At which biaxial strain in the (010) plane does the minimum direct gap of BaZrS3 (Pnma) come to 2.701 eV, within 0.002 eV? This is determined from PBE0@PBE calculations carried out in GPAW 26.7.0. The calculations were performed on structures relaxed beforehand with PBEsol. The set of settings at which runs are possible is limited to -3, -1.5, 0, +1.5 and +3 %.

The initial run is made at 0 % and yields 2.666 eV. The first result lies below the target, but the direction in which to proceed cannot be inferred from one run. At +3 %, the value is 2.704 eV. As the runs at 0 % and +3 % lie on either side of the target, the setting +1.5 % between them is tried next and gives 2.696 eV. Between +1.5 % and +3 %, two neighbouring settings, the result passes through the target value of 2.701 eV, yet neither setting gives a result within the tolerance. +3 % is the closer of the two, with 2.704 eV. By linear interpolation, the target would be reached at about +2.4 %.